Calculations with PBE in Quantum ESPRESSO 7.5 are used to find the biaxial strain in the (0001) plane at which the volume per atom of GaBP2 (R3m) equals 16.250 Å³ within 0.040 Å³. The available settings are -1.6, -0.8, 0, +0.8 and +1.6 %. No other setting can be run.

First, 0 %: the run gives 16.112 Å³. It is known that stretching a crystal usually gives it more volume. Because the current value is too low, the next run used +1.6 % and obtained 16.545 Å³. The last two runs, joined by a straight line, point to about +0.51 %. At +0.8 %, the nearest available setting, the result is 16.328 Å³. No available setting meets the tolerance. The target of 16.250 Å³ falls between the results of the adjacent settings 0 % and +0.8 %, with +0.8 % the closer at 16.328 Å³. By linear interpolation the target would be reached at about +0.51 %.